Problem: which of 9 crystals that contain phosphorus has a band gap of 0.91 eV, to within 0.02 eV? We calculate the band gap with PBEsol+D3 in GPAW, one candidate at a time. From earlier calculations we have the following values of formation energy for the candidates.

| candidate | structure | formation energy (eV/atom) |
|---|---|---|
| Al3AsP2 | Cm | -0.5161 |
| Al3AsP2 | P3m1 | -0.5185 |
| Ga2AsP | R3m | -0.3414 |
| CsNa2P | Heusler | -0.2349 |
| Ga3InP4 | P-43m | -0.3319 |
| GaBP2 | Cm | -0.2956 |
| In2BAsP2 | Imm2 | -0.0952 |
| Ga3As2P | I-4m2 | -0.3282 |
| Ga6AsP5 | P3m1 | -0.3635 |

What we know from crystals that contain phosphorus is that a higher formation energy tends to come with a smaller band gap. The choice of candidates follows from this.

The first calculation, for Ga6AsP5, gives 1.02 eV. The value exceeds the target. Next is Ga3As2P, with a higher formation energy, namely -0.3282 eV/atom. The calculation gives 0.90 eV. This is the crystal that meets the target of 0.91 eV, so the search is complete.